This entry tracks the search for the strain along [0001] under uniaxial stress that brings the volume per atom of NaLiB2C2 (P-6m2) to 8.85 Å³, within 0.02 Å³, using CHGNet 0.3.0 calculations in the chgnet package. Runs exist for 0, +1, +2 and +3 % and for no other settings.

The first run, at +1 %, gives 8.80 Å³. The value so far is too low. Since stretching a crystal usually gives it more volume, the next setting to try is +3 %, which gives 8.97 Å³. Going by a straight line through the last two runs, the target should be at about +1.6 %. Running at the nearest setting, +2 %, gives 8.88 Å³. The results for +1 % and +2 % bracket the target of 8.85 Å³, and there is no setting between them. Neither is within the tolerance, so the search stops without a match. The nearest result is 8.88 Å³, from +2 %. Connecting the two results by a straight line, the target is met at about +1.6 %.

Below is every run from this entry, sorted by when it was made.

```
strain (%)  volume per atom (Å³)
1                           8.80
3                           8.97
2                           8.88
```